### Finding the biaxial strain in its plane that gives HfPtSe3S (single layer) a chosen film height

At what biaxial strain in its plane does the film height of HfPtSe3S (single layer) come to 3.245 Å, within 0.006 Å? Calculations with PBEsol in VASP answer this. The available settings are limited to 0, +1, +2 and +3 %.

At 0 %, the first calculation yields 3.281 Å.

The value from the first run, made at one end of the range of settings, is too high. The remaining candidates all lie on one side of it. Taking +1 % next, we get 3.245 Å. This lies within the tolerance around the target of 3.245 Å, and the search stops after two runs.